Selecting among crystals with the Heusler structure by density

Among 11 crystals with the Heusler structure, we searched for one with a density of 8.94 g/cm³, within 0.20 g/cm³, calculating the density with SevenNet-l3i5 in SevenNet 0.13.0 for one candidate at a time. For all candidates, the mean atomic mass was available beforehand and is listed below.

| candidate | mean atomic mass (u) |
|---|---|
| GaFe2Ru | 70.62 |
| VMn2Al | 46.95 |
| LiAg2As | 74.40 |
| AlCuPd2 | 75.84 |
| NbMn2Al | 57.44 |
| Mn2FeIr | 89.49 |
| FeNi2Si | 50.33 |
| ZrAlGa2 | 64.41 |
| MgIr2Sn | 131.86 |
| TaMn2Al | 79.45 |
| YInCu2 | 82.70 |

Among crystals with the Heusler structure, a higher mean atomic mass had mostly gone with a higher density in earlier results, and this was used to select the next candidate.

The search started with TaMn2Al and obtained 9.81 g/cm³.

This result was too high, so a crystal with a lower mean atomic mass was taken next: GaFe2Ru, with 70.62 u, gave 8.95 g/cm³.

This value fell within the tolerance, so the crystal was accepted and the search was concluded.